### Determination of the thickness of a film with (10-10) faces that sets the band gap of LiIO3 (P6_3)

Question: at which thickness of a film with (10-10) faces does the band gap of LiIO3 (P6_3) reach 4.305 eV, within 0.050 eV? Calculations with PBEsol in VASP are used to answer it. The settings at which a run can be performed are 4.7, 9.4, 14 and 18.7 Å, and no intermediate values are available.

Starting point: 18.7 Å, with a result of 3.276 eV.
The first run used the outermost setting and gave a value that is too low. Only settings on one side remain, so the next run uses 9.4 Å. It gives 3.694 eV.
The last step moved the value in the right direction but not far enough. The next run goes further, to 4.7 Å, and gives 4.275 eV.
This is within the tolerance of the target, and the search stops after three runs.